# Which crystal fits? A target transverse speed of sound among crystals that contain molybdenum

This search covers 14 crystals that contain molybdenum. The goal is a transverse speed of sound of 4.63 km/s, within 0.09 km/s. Candidates are calculated one at a time with PBEsol in VASP. We start from known values. The table shows the mean nearest-neighbour distance of each candidate, taken from earlier calculations.

```
candidate         mean nearest-neighbour distance (Å)
Ta2VMoC2 (P3m1)                                2.1119
Pd5Mo (P-62m)                                  2.7193
MoSiGe (P4/nmm)                                2.5968
WMo3 (P4/mmm)                                  2.7157
WMoC2 (P-3m1)                                  2.1949
TiMo3 (P4/mmm)                                 2.7011
CrMo (CsCl type)                               2.5845
CuPtMo2 (Pmm2)                                 2.6615
NbMoSi4 (P4/mmm)                               2.6271
TaNbMo2 (P2/m)                                 2.7409
TaMo2CN2 (P-6m2)                               2.1824
ZrMoC2 (P-6m2)                                 2.2046
Mo3Si (Pm-3n)                                  2.5030
Cd6Mo (Fm-3m)                                  2.9587
```

Earlier data on crystals that contain molybdenum help here. In these, the transverse speed of sound is mostly lower where the mean nearest-neighbour distance is larger. This tells us which candidate to try.

1. The first calculation is for WMoC2. It gives 4.46 km/s.
2. The last result is too low. We therefore try TaMo2CN2, whose mean nearest-neighbour distance of 2.1824 Å is smaller. This gives 4.69 km/s.

This crystal meets the tolerance. The search ends after two runs.